Calculations with r2SCAN in GPAW 26.7.0 are used to find out at which pressure the mean nearest-neighbour distance of Si3GeC2 (C222) equals 1.9956 Å, within 0.0020 Å. Only the following settings are available for runs: 0, 3, 6 and 9 GPa.

The first run, at 0 GPa, gives 2.0098 Å.

At this stage the value is too high. Physics helps with the next step: pressure usually brings the atoms closer together. We therefore choose 6 GPa, which gives 1.9849 Å.

A straight line through the last two runs reaches the target at about 3.4 GPa. The nearest available setting is 3 GPa, which gives 1.9969 Å.

Since this is within the tolerance, the search is finished after three runs.